### Finding the pressure that sets the volume per atom of AlP (wurtzite)

For AlP (wurtzite), we search for the pressure that gives a volume per atom of 20.08 Å³ within 0.02 Å³. The runs use PBEsol in Quantum ESPRESSO 7.5. Calculations are available only at 0, 0.5, 1 and 1.5 GPa.

A first run at 0 GPa yields 20.43 Å³.

The value so far is too high. Since pressure lowers the volume per atom, the next run uses 1 GPa. It gives 20.20 Å³.

The last two runs suggest, by a straight line, about 1.52 GPa. The closest setting we can use is 1.5 GPa. It yields 20.09 Å³.

The result lies within the tolerance. The search ends after three runs.